## Mean nearest-neighbour distance of crystals that contain tin: selection of a candidate

The question is which of 16 crystals that contain tin has a mean nearest-neighbour distance within 0.040 Å of 2.109 Å. AM05 calculations in SIESTA 5.4.2 are done for one candidate at a time. The mean atomic mass of each candidate is already known and is listed below.

| candidate | structure | mean atomic mass (u) |
|---|---|---|
| Ca2TiSnO6 | Fm-3m | 34 |
| SiGe3Sn2N8 | Pm | 43 |
| Cu6SiSn | Pmm2 | 66 |
| SnPbBiP | R3m | 141 |
| LaZnSn | Ima2 | 108 |
| Ba2TiSnO6 | Fm-3m | 54 |
| AuHgSn8 | C222 | 135 |
| Sn3Bi | I-42d | 141 |
| MgSnO2 | P4/nmm | 44 |
| Al2SnPbO6 | P4/mmm | 48 |
| Si3Sn | R3m | 51 |
| Sr2TiSnO6 | P4/mmm | 44 |
| Sr2NbSnO6 | P4/mmm | 48 |
| TaRuSn2O6 | Pmm2 | 62 |
| Si3Sn | P-4m2 | 51 |
| NiAuSn2 | P-6m2 | 123 |

Among crystals that contain tin, a higher mean atomic mass has mostly gone together with a larger mean nearest-neighbour distance in earlier results, and the choice was made accordingly.

The first candidate is Cu6SiSn, with a mean nearest-neighbour distance of 2.525 Å. Because the result is too high, Ca2TiSnO6 is calculated next, as its mean atomic mass of 34 u is lower. It gives 2.109 Å. Since the result agrees with 2.109 Å, this crystal is the one that was looked for.